Using GPAW with PBE, a series of runs for Ga7Te10 (R32) was made to locate the biaxial strain in the (0001) plane that gives a strain normal to the plane of 0.33 % to within 0.07 %. At -2, -1, +1 and +2 %, and at no other setting, runs could be performed.

The first run, at +1 %, gives -0.32 %. Because a crystal that is stretched in a plane usually gets thinner across it, a result that is too low points to -2 % as the next setting. That run gives 0.74 %. Next, -1 % is chosen as the available setting nearest to -0.8 %, where a straight line through the last two results meets the target. It gives 0.36 %. This lies within the tolerance, so the search ends here.

In the table that follows, each run mentioned above appears in the order in which it was performed.

| strain (%) | normal strain (%) |
|---|---|
| 1 | -0.32 |
| -2 | 0.74 |
| -1 | 0.36 |